Searching among crystals of space group Cc that contain phosphorus for a prescribed band gap

Which of 11 crystals of space group Cc that contain phosphorus has a band gap of 0.60 eV, within 0.05 eV? Calculations with r2SCAN in VASP 6.6.1 answer this, one candidate at a time. Earlier calculations provide the mean nearest-neighbour distance for every candidate, as collected below.

```json
[
  {"candidate": "CdSiAsP", "mean nearest-neighbour distance (Å)": 2.3597},
  {"candidate": "ZnSiAsP", "mean nearest-neighbour distance (Å)": 2.3084},
  {"candidate": "In2CdSnAs3P", "mean nearest-neighbour distance (Å)": 2.5873},
  {"candidate": "LiPSe2", "mean nearest-neighbour distance (Å)": 2.3801},
  {"candidate": "Al3BP4", "mean nearest-neighbour distance (Å)": 2.1743},
  {"candidate": "CdGeAsP", "mean nearest-neighbour distance (Å)": 2.4203},
  {"candidate": "Ga3As2P", "mean nearest-neighbour distance (Å)": 2.3930},
  {"candidate": "CdSnAsP", "mean nearest-neighbour distance (Å)": 2.5616},
  {"candidate": "Ga3P2N", "mean nearest-neighbour distance (Å)": 2.1026},
  {"candidate": "ZnSnAsP", "mean nearest-neighbour distance (Å)": 2.4360},
  {"candidate": "Zn2P3C2N", "mean nearest-neighbour distance (Å)": 1.6360}
]
```

Earlier results for crystals of space group Cc that contain phosphorus show that those with a larger mean nearest-neighbour distance mostly have a smaller band gap. This guides the choice among the candidates.

1. We begin with Al3BP4, for which the calculation gives 1.45 eV.
2. To bring the result down, a crystal with a larger mean nearest-neighbour distance is chosen, namely In2CdSnAs3P at 2.5873 Å, and it yields 0.00 eV.
3. A straight line through the last two results puts the target at a mean nearest-neighbour distance of about 2.4164 Å. Of the candidates left, CdGeAsP comes nearest, with 2.4203 Å, and it gives 0.63 eV.

The calculation for CdGeAsP gives 0.63 eV, which meets the target, so CdGeAsP is the crystal sought.